We want to know at which share of O replaced by H the distance to the site's neighbours of SiO2 (rutile) comes to 1.838 Å, give or take 0.001 Å. The calculations were done with MACE-MPA-0 in MACE. I should say that runs are possible at 0, 6.25, 12.5 and 25 % and at nothing in between.

The first run, at 6.25 %, gave 1.836 Å. That is too low, and from one run alone it isn't clear which way to go, so the second run was at 0 %. It gave 1.801 Å. This was the wrong direction. Trying 25 % on the other side instead gave 1.848 Å. Since the target falls between the results at 6.25 % and 25 %, I tried 12.5 %, which lies between them. The result was 1.838 Å. That meets the target within the tolerance, so there was no need to go further. In all, the search used four runs.